Finding a crystal with a given longitudinal speed of sound among crystals of the CsCl type

Which of 14 crystals of the CsCl type has a longitudinal speed of sound of 4.9 km/s, within 0.1 km/s? We calculated the longitudinal speed of sound one candidate at a time with PET-OMat-S in UPET 0.3.1. For each candidate the mean nearest-neighbour distance is already known from earlier calculations:

| candidate | mean nearest-neighbour distance (Å) |
|---|---|
| LaIn | 3.43 |
| ErZn | 3.06 |
| VCr | 2.52 |
| VRu | 2.60 |
| PdSi | 2.65 |
| HfCo | 2.73 |
| HfCu | 2.80 |
| CePt | 3.09 |
| LuRu | 2.88 |
| LiMg | 2.96 |
| WMo | 2.75 |
| MnMo | 2.59 |
| NbMo | 2.80 |
| LuHg | 3.16 |

For crystals of the CsCl type, earlier results show a lower longitudinal speed of sound mostly where the mean nearest-neighbour distance is larger, so this trend guides the search. The search began with HfCo, with a result of 4.2 km/s. This is too low, so we turned to a crystal with a smaller mean nearest-neighbour distance: MnMo, whose mean nearest-neighbour distance is 2.59 Å, gives 5.3 km/s. A linear estimate from the last two results points to a mean nearest-neighbour distance of about 2.64 Å. Among those left, PdSi (2.65 Å) is closest, with a result of 4.9 km/s. That is close enough to the target, 4.9 km/s, and the search ends with this crystal after three runs.